The target is a lattice parameter a of 3.339 Å for NbAlO4 (P-4m2), with a tolerance of 0.004 Å. We vary the pressure and calculate each setting with PET-OMAD-S in UPET 0.3.1. For this question the available settings are 0, 5, 10 and 20 GPa. Intermediate values cannot be run.

We start at 20 GPa and obtain 3.308 Å. The result so far is too low, and pressure usually shortens the lattice parameters. On that basis the search continues with 5 GPa, which returns 3.359 Å.

The last two points, joined by a straight line, suggest about 10.9 GPa. We take the nearest available setting, 10 GPa, which gives 3.341 Å. That is close enough to the target of 3.339 Å, and the search stops after three runs.